**CuAgO4 (Imma): mean nearest-neighbour distance as a function of strain along [010] under uniaxial stress**

The aim was to find the strain along [010] under uniaxial stress at which the mean nearest-neighbour distance of CuAgO4 (Imma) reached 1.9638 Å, within 0.0006 Å. This was determined by calculations with MACE-MPA-0 in MACE. No settings other than -1, 0, +1 and +2 % could be used for the runs.

A first calculation was carried out at 0 % and gave 1.9557 Å.

The current value was too low, and because stretching a crystal usually moves its atoms apart, the search turned to the side this implied. At +2 % the result was 1.9638 Å.

As this was within the tolerance, the search stopped at that point.